Biaxial strain in the (001) plane needed for a given density in TaCrP8 (C2)

Runs with PET-OMat-S in UPET 0.3.1 are used to find the biaxial strain in the (001) plane at which TaCrP8 (C2) reaches a density of 5.12 g/cm³. A deviation of up to 0.01 g/cm³ is accepted. The runs are limited to -2, -1, 0, +1 and +2 %.

The first run, at 0 %, gives 4.97 g/cm³. The value so far is too low. We know that stretching a crystal usually lowers its density. This points to -1 % as the next setting. It gives 5.05 g/cm³. A straight line through the two latest points suggests -1.9 %. Running at -2 %, as close as the settings allow, gives 5.12 g/cm³. This result meets the target. The search stops after three runs.